# Finding a crystal with a given Debye temperature among crystals of space group P2_1

Which of 12 crystals of space group P2_1 has a Debye temperature of 400 K, within 10 K? We calculated the Debye temperature one candidate at a time with PET-OMat-S in UPET 0.3.1. Earlier calculations provide the mean nearest-neighbour distance for the candidates, as summarised in the table.

| candidate | mean nearest-neighbour distance (Å) |
|---|---|
| HfNbO4 | 2.0821 |
| Pt2BiP3 | 2.3755 |
| Pd2Sb2PCl | 2.5391 |
| RbBiP2Se6 | 2.4055 |
| CoRuSi2 | 2.3310 |
| SiGe | 2.4318 |
| Pd2Sb2PI | 2.6067 |
| Co2SbAsS2 | 2.3372 |
| Pd2Sb2PBr | 2.5664 |
| NiRuGe2 | 2.4501 |
| WTeO6 | 1.9208 |
| NiMoSi2 | 2.3850 |

The choice is guided by earlier results for crystals of space group P2_1, in which a larger mean nearest-neighbour distance mostly came with a lower Debye temperature. For NiRuGe2, the first candidate, the Debye temperature is 359 K. As this falls short of the target, we moved to NiMoSi2, a crystal with a smaller mean nearest-neighbour distance (2.3850 Å), which gives 465 K. The last two results, taken on a straight line, call for a mean nearest-neighbour distance near 2.4249 Å, and the best match remaining, SiGe with 2.4318 Å, gives 407 K. The result falls within the tolerance, so this is the crystal the search was looking for.